A hunt through crystals that contain tantalum for a given density of states near the Fermi level

Candidate by candidate, WC calculations in Quantum ESPRESSO 7.5 test 9 crystals that contain tantalum for a density of states near the Fermi level within 0.03 states/eV per atom of 0.59 states/eV per atom. From earlier calculations, the mean nearest-neighbour distance of each candidate is known. The values are as follows.

```
candidate    structure  mean nearest-neighbour distance (Å)
Zr2Ta2CN          P3m1                               2.2091
TaAl         CsCl type                               2.7754
TaO              Pm-3m                               2.1007
TaWC2            P-6m2                               2.2054
TaVC2           P4/mmm                               2.1532
TiTaC2          P4/mmm                               2.1889
TaV2       cubic Laves                               2.6408
ZrTaC2          P4/mmm                               2.2726
TaRuPb2O6       P4/mmm                               2.1200
```

Earlier results for crystals that contain tantalum show that those with a larger mean nearest-neighbour distance mostly have a higher density of states near the Fermi level as well. This trend guides the choice of candidates. The search starts with TaV2. Its density of states near the Fermi level is 1.50 states/eV per atom. Too high. We turn to TaO, whose mean nearest-neighbour distance is smaller at 2.1007 Å, and obtain 0.30 states/eV per atom. A straight line through the last two results puts the target at a mean nearest-neighbour distance of about 2.2312 Å. Of the remaining candidates, Zr2Ta2CN comes nearest with 2.2091 Å, and it gives 0.61 states/eV per atom. The result meets the target of 0.59 states/eV per atom, so this crystal is the answer.